# Selecting from crystals that contain aluminium by mean nearest-neighbour distance

With PBEsol in the unnamed plane-wave code, the mean nearest-neighbour distance of 11 crystals that contain aluminium is calculated in turn to find one within 0.040 Å of 2.446 Å.

For all candidates the mean atomic mass is known beforehand:

| candidate | structure | mean atomic mass (u) |
|---|---|---|
| AlIn2BN4 | I-4 | 40.4 |
| Al2Ga4P5N | C2 | 41.8 |
| Al3Ga5N8 | I-4m2 | 33.9 |
| AlFe6Ge2 | P-62m | 56.4 |
| ZrHfAl3C4 | P-6m2 | 44.3 |
| Al5GaAs3P3 | Cm | 43.5 |
| MgZnAl2Ga2O8 | Imm2 | 29.4 |
| TaAlAgRu | I-4m2 | 104.2 |
| Al3GaO6 | Cm | 24.7 |
| Al2In3N5 | R3m | 46.8 |
| Al7Pt | I4/mmm | 48.0 |

In earlier results for crystals that contain aluminium, mean atomic mass and mean nearest-neighbour distance mostly rise together, a higher mean atomic mass coming with a larger mean nearest-neighbour distance. The next candidate is chosen accordingly. The search starts with ZrHfAl3C4: 2.096 Å. That is too low, so a crystal with a higher mean atomic mass comes next: AlFe6Ge2, with 56.4 u. It gives 2.429 Å. This is the crystal that was looked for, and the search ends.